### Searching among crystals of space group Cmmm for a target bulk modulus

We have 10 crystals of space group Cmmm and want one with a bulk modulus of 228.7 GPa, give or take 6.0 GPa. The bulk modulus is calculated with SevenNet-l3i5, using SevenNet, for one crystal at a time.

For each candidate, the volume per atom is known from previous calculations. We list these values first.

```
candidate,volume per atom (Å³)
Co3IrSi8,13.415
CaHgF4,17.139
TiIrO4,10.879
Ba2SrNb3O9,14.128
MnWMoB2,10.625
AgMo3,16.340
MgMn2B2,10.045
BiSbN2Cl2,19.494
NbAsO4,12.401
ZrNb3O8,10.845
```

We can use what is known about crystals of space group Cmmm. In earlier results, those with a larger volume per atom mostly had a lower bulk modulus, and we choose the next candidate accordingly.

We begin with BiSbN2Cl2, which gives 88.7 GPa. The result is below the target, so the next candidate should have a smaller volume per atom. We take Co3IrSi8, whose volume per atom is 13.415 Å³, and get 166.3 GPa. That is too low, so we turn to a crystal with a smaller volume per atom: ZrNb3O8, with 10.845 Å³. It gives 245.3 GPa. From the last two results, a straight line suggests a volume per atom of roughly 11.385 Å³. Among the candidates still open, TiIrO4 is closest with 10.879 Å³. It gives 232.9 GPa. This crystal is the one we were looking for, since its result lies within the tolerance of the target.